The question is which of these 12 crystals that contain arsenic has a Young's modulus of 35.72 GPa, within 3.00 GPa. The Young's modulus is calculated with PBE+D3(BJ) in SIESTA, one candidate at a time.

Here is the formation energy of each candidate, taken from earlier calculations:

```
candidate	structure	formation energy (eV/atom)
Al4Sb3As	P-43m	-0.16
Al2AsP	R3m	-0.50
RbLuAsI	R3m	-1.35
Ga4SbAsP2	P-42m	-0.26
GaInAsN	I2_12_12_1	-0.09
Mg2AsCl	R3m	-0.85
KSr2AsCl2	P-6m2	-1.93
Al4SbAs3	P-43m	-0.33
KSr2AsBr2	P-6m2	-1.84
Al2SbAs	P3m1	-0.22
InBAsP	R3m	0.12
Mg2AsCl	P3m1	-1.14
```

Among crystals that contain arsenic, a higher formation energy has mostly gone with a higher Young's modulus in earlier results, so the next candidate is chosen accordingly. Starting with RbLuAsI, the calculated Young's modulus is 45.06 GPa. The last result lies above the target. Going to a lower formation energy, the choice is KSr2AsBr2 with -1.84 eV/atom, giving 36.29 GPa. That result is within the tolerance of the target, so this is the crystal the search was after.